Goal: a transverse strain of 0.359 % for MnFe6Pt (P4/mmm), within 0.030 %, by varying the strain along [110] under uniaxial stress. All runs use PBEsol in VASP. Only the settings -1, -0.5, +0.5 and +1 % are available for runs.

A first run at +1 % yields -0.348 %.

With the value too low, the search moves toward +0.5 % because a crystal that is stretched in one direction usually shrinks across it. That run gives -0.175 %.

Drawing a straight line through the last two runs puts the target at about -1.04 %. The run at -1 %, nearest to it, gives 0.345 %.

The tolerance is met, which completes the search after three runs.